We search for the biaxial strain in the (11-20) plane at which the volume per atom of SiC (R3m) reaches 9.991 Å³ within 0.050 Å³, computing each run with PBEsol in Quantum ESPRESSO 7.5. We restrict the calculations to the settings -3, -1.5, 0, +1.5 and +3 %, since the setup admits no others.

The first run, at +1.5 %, gives 10.592 Å³. The current value is too high. Since stretching a crystal usually gives it more volume, the search moves to -1.5 %, which gives 10.082 Å³.

Not far enough yet. The next run goes on to -3 % and returns 9.848 Å³. The search ends without a match. Settings -3 % and -1.5 % sit next to each other and their results enclose 9.991 Å³, yet both miss the tolerance. The nearer one is -1.5 % at 10.082 Å³. Interpolating linearly between them gives roughly -2.1 %.